Searching among crystals of three elements for a wanted maximum zone-centre phonon frequency without LO shift

My aim was to find a crystal among 11 crystals of three elements with a maximum zone-centre phonon frequency without LO shift of 789.8 cm⁻¹, allowing a deviation of 20.0 cm⁻¹. Each candidate was calculated separately with rev-vdW-DF2 in CP2K.

For each candidate, the mean nearest-neighbour distance is known from earlier calculations, as shown in the following table.

| candidate | mean nearest-neighbour distance (Å) |
|---|---|
| ReMoS4 (P-6m2) | 2.41 |
| TaSnSe4 (P2/m) | 2.64 |
| InAlN2 (R-3m) | 2.16 |
| HfNbS4 (P2/m) | 2.50 |
| YGaN2 (R-3m) | 2.28 |
| Zn2TeSe (P-4m2) | 2.55 |
| AlIn2Sb3 (I-4m2) | 2.79 |
| Al2AsP (P-4m2) | 2.42 |
| TiSiC2 (P-6m2) | 1.91 |
| YSc2N3 (Immm) | 2.27 |
| AlCoAg2 (P4/mmm) | 2.71 |

Among crystals of three elements, a larger mean nearest-neighbour distance mostly goes with a lower maximum zone-centre phonon frequency without LO shift, according to earlier results. This helped me decide which candidate to try.

1. My first calculation was for ReMoS4, with a result of 452.0 cm⁻¹.
2. The value was too low. I therefore picked TiSiC2, with a smaller mean nearest-neighbour distance of 1.91 Å, and got 787.4 cm⁻¹.

I took this crystal as the answer, having made two runs.